TiPt8 (I4/mmm): solving for the share of Pt replaced by Au at a wanted lattice parameter a

The aim is the share of Pt replaced by Au at which TiPt8 (I4/mmm) has a lattice parameter a of 8.5782 Å (tolerance 0.0200 Å). Runs were done with EAM in LAMMPS 22 Jul 2025. There are no runs outside 0, 37.5, 50, 87.5 and 100 %, so intermediate settings cannot be checked.

The initial calculation at 37.5 % gives 8.5063 Å. Below the target, and one run cannot tell which way to move. At 0 %: 8.3469 Å. A straight line through the last two runs hits the target at about 54 %. The nearest available setting is 50 %, which gives 8.5698 Å. That is within the tolerance of the target, so the search stops here after three runs.